# Dependence of the lattice parameter a of AlAgSeO (R3m) on share of Al replaced by Ga

Calculations with PBE+D3(BJ) in VASP locate the share of Al replaced by Ga that brings the lattice parameter a of AlAgSeO (R3m) to 3.062 Å, within 0.005 Å. The computed data cover only the settings 0, 25, 75 and 100 %.

The first run, at 75 %, gives 3.036 Å.

The value is too low, and one run does not show which way to go, so 100 % is tried next: 3.059 Å.

This is within the tolerance of the target, and the search ends.